# The pressure needed for a given volume per atom of PtIrGe2 (Pmn2_1)

At which pressure does the volume per atom of PtIrGe2 (Pmn2_1) reach 15.26 Å³, within 0.04 Å³? Calculations with r2SCAN in VASP 6.6.1 answer the question. Calculations are available only at 0, 3, 6, 9 and 12 GPa.

The calculation at 0 GPa, the first in the series, gives 15.93 Å³. The value found up to this point is too high. Pressure lowers the volume per atom, so the search moves to 3 GPa, where the result is 15.68 Å³. A straight line through the last two runs reaches the target at about 8.0 GPa. The nearest available setting is 9 GPa, which gives 15.24 Å³. The result is within the tolerance, and with that the search is complete after three runs.